Search among 12 crystals that contain calcium for a formation energy of −2.43 eV/atom, tolerance 0.10 eV/atom. Each candidate run separately with PBE in VASP. Mean nearest-neighbour distance of the candidates, from earlier calculations:

\begin{tabular}{lrr}
\hline
candidate & structure & mean nearest-neighbour distance (Å) \\
\hline
SrCaPb2O6 & P4/mmm & 2.31 \\
BaCa2PbO & P4/mmm & 2.76 \\
CaIn10Cd & P6/mmm & 3.24 \\
Ca2FeH6 & Fm-3m & 1.80 \\
CaAgOF & P4/nmm & 2.42 \\
CaLi10Cd & P6/mmm & 2.92 \\
CaZrS3 & R32 & 2.62 \\
Ca4Al6SO12 & I-43m & 1.90 \\
CaTi2PbSeO5 & Amm2 & 2.04 \\
CaMgS2 & R-3m & 2.70 \\
SrCaF4 & R-3m & 2.41 \\
Ca2ZrTiO6 & C2/m & 2.06 \\
\hline
\end{tabular}

For crystals that contain calcium, a larger mean nearest-neighbour distance mostly goes with a higher formation energy. That is from earlier results. We use it to pick the next candidate. Started with CaMgS2. Got −1.77 eV/atom. The value is too high. With a smaller mean nearest-neighbour distance of 2.42 Å, CaAgOF is next and gives −1.95 eV/atom. Over target, so smaller mean nearest-neighbour distance next. Candidate SrCaPb2O6, mean nearest-neighbour distance 2.31 Å. Result: −1.52 eV/atom. SrCaPb2O6 moved away from the target, against the rule of thumb. So mean nearest-neighbour distance is not all that counts. Search continues. Over target, so smaller mean nearest-neighbour distance next. Candidate CaTi2PbSeO5, mean nearest-neighbour distance 2.04 Å. Result: −2.42 eV/atom. So this crystal meets the target of −2.43 eV/atom. Search finished after four runs.